### Finding a target minimum direct gap among crystals that contain aluminium

Target: a minimum direct gap of 3.5 eV, tolerance 0.1 eV, among 13 crystals that contain aluminium. The calculations use r2SCAN in VASP and treat one candidate at a time.

Each candidate already has a calculated mean nearest-neighbour distance. The values are these:

| candidate | mean nearest-neighbour distance (Å) |
|---|---|
| TiMnAlPt (F-43m) | 2.61 |
| AlGa3As3P (Amm2) | 2.41 |
| LaTiAlGeO6 (F-43m) | 2.05 |
| AlGa2As3 (I-4m2) | 2.46 |
| Li2AlGaSe4 (I-4) | 2.43 |
| Al3Ga2Sb4P (R3m) | 2.57 |
| La2ScAlSe6 (Fm-3m) | 2.67 |
| Sc2AlInN4 (Cm) | 2.16 |
| AlGa2Sb2P (P3m1) | 2.51 |
| Sc5AlN6 (R32) | 2.06 |
| AlBiO3 (R3c) | 1.96 |
| YAl2GaN4 (P-42m) | 1.97 |
| Al2BN3 (P6_3mc) | 1.72 |

Earlier results for crystals that contain aluminium show a trend: as the mean nearest-neighbour distance grows, the minimum direct gap mostly falls. This trend steers the choice of the next candidate.

The first candidate is Al3Ga2Sb4P, with a minimum direct gap of 0.4 eV. That is too low, so the next candidate has a smaller mean nearest-neighbour distance: AlBiO3, at 1.96 Å. It gives 3.5 eV. This is the crystal sought. The search takes two runs in all.